Search for the share of O replaced by S that gives CdO (rock salt) a target density

The question is at which share of O replaced by S the density of CdO (rock salt) reaches 7.43 g/cm³, within 0.10 g/cm³. Calculations with r2SCAN in the unnamed plane-wave code answer it. No runs can be made at settings other than 0, 25, 50, 75 and 100 %.

At 50 %, the first run gives 6.76 g/cm³. The value falls short of the target. One result does not fix the direction. A second run at 0 % yields 8.18 g/cm³. A straight line through the last two runs reaches the target at about 26 %. The nearest available setting is 25 %. It gives 7.39 g/cm³. The condition is fulfilled. No further runs are needed.